Calculations with MACE-MPA-0 in MACE were used to find the biaxial strain in the (001) plane that brings the mean nearest-neighbour distance of Ni3PtSi3Ge (Pm) to 2.3508 Å within 0.0006 Å. The computed settings are restricted to -1, 0, +1 and +2 %.

The search starts at −1 %, with a result of 2.3376 Å. The value obtained so far is too low, and stretching a crystal usually moves its atoms apart. The search therefore moved to 0 %, where the result is 2.3417 Å. A linear estimate based on the last two runs gives about +2.2 %. Of the available settings, +2 % is closest. It yields 2.3506 Å. This is within the tolerance, and the search ends after three runs.